Target: a mean nearest-neighbour distance of 2.5793 Å (tolerance 0.0030 Å) for ThSeO (P4/nmm), adjusted through the share of Se replaced by S. Method: PBEsol, the unnamed code. Within this data set, the setting takes the values 0, 25, 50, 75 and 100 % only.

The search starts at 25 %, with a result of 2.6065 Å. The value is too high. To determine the direction of change, a second run at 50 % was made, which gives 2.5960 Å. A linear estimate based on the last two runs gives about 90 %. Of the available settings, 100 % is closest. It yields 2.5653 Å. Drawing a straight line through the last two points places the target at about 77 %. The run at 75 %, the nearest available setting, gives 2.5788 Å. This value lies within the tolerance of the target, and the search stops here.